Search among crystals that contain indium for a target formation energy

I looked among 11 crystals that contain indium for a formation energy of -1.256 eV/atom, within 0.040 eV/atom. The formation energy was calculated for one candidate after another, with PBEsol in VASP 6.6.1.

The table below lists the volume per atom of each candidate, taken from earlier calculations.

| candidate | volume per atom (Å³) |
|---|---|
| InH3O3 (P6_3/m) | 9.1 |
| Ca3Zr3In2N2 (P-4m2) | 19.7 |
| Li4In2SbAs (Pmma) | 18.6 |
| AlGaInN3 (P2_1) | 12.2 |
| AlGaInAs3 (Pmm2) | 24.5 |
| NbInS2 (P-6m2) | 20.1 |
| GaInSn2O6 (R3) | 12.6 |
| GaInSb2 (Pmmn) | 29.7 |
| KIn6Au4 (P-6m2) | 22.7 |
| In2Au (CdI2 type) | 22.5 |
| LuInCuAu (F-43m) | 18.4 |

For crystals that contain indium, earlier results indicate that a larger volume per atom mostly goes with a higher formation energy, and I chose the candidates with this in mind.

1. The first candidate is Li4In2SbAs, and its formation energy comes out as -0.358 eV/atom.
2. Too high, so I looked for a smaller volume per atom and took InH3O3 (9.1 Å³). The result is -1.230 eV/atom.

This is the crystal sought, with a value that matches -1.256 eV/atom within the tolerance.